Goal: among 13 selenium-doped crystals, find one with a substitution energy of 0.45 eV (tolerance 0.10 eV). Each candidate is calculated separately in Quantum ESPRESSO at the PBEsol level.

Listed here: change in volume per atom for every candidate, taken from earlier calculations.

```
candidate   crystal structure                                                                defect  change in volume (%)
Be5SO4                    R3m                                            Se-doped, cell of 40 atoms                 1.237
Zr3HfSi4S4               I4mm                                            Se-doped, cell of 24 atoms                 1.065
MgZnCdTe3              P6_3mc                                            Se-doped, cell of 36 atoms                -1.245
SbAsTe2S                  R3m                                            Se-doped, cell of 35 atoms                 0.750
CdS               zinc blende                                            Se-doped, cell of 32 atoms                 0.730
Al4As3P                   R3m                                            Se-doped, cell of 32 atoms                 0.525
HgTe              zinc blende                                            Se-doped, cell of 32 atoms                -1.099
NbP                      Imm2  Se-doped, +0.75% biaxial strain in the (100) plane, cell of 36 atoms                 0.191
HfTiN2                 P4/mmm                                            Se-doped, cell of 32 atoms                 4.569
B5As2P3                  Imm2                                            Se-doped, cell of 30 atoms                 1.232
Ti2CN                  P4/mmm                                            Se-doped, cell of 32 atoms                 4.548
Na3ClO                  Pm-3m                                            Se-doped, cell of 40 atoms                 0.533
Ga4As3N                 P-43m                                            Se-doped, cell of 32 atoms                 0.466
```

Among selenium-doped crystals, a larger change in volume per atom mostly goes with a higher substitution energy, according to earlier results. The choice follows this.

For Se-doped Be5SO4, taken first, the substitution energy is 1.95 eV. To bring the value down, Se-doped HgTe is chosen (change in volume per atom -1.099 %, smaller). Result: -0.08 eV. On a linear estimate, the required change in volume per atom is about -0.489 %. The nearest remaining crystal, Se-doped NbP with 0.191 %, gives 0.44 eV. This is the crystal that was looked for, so the search stops here.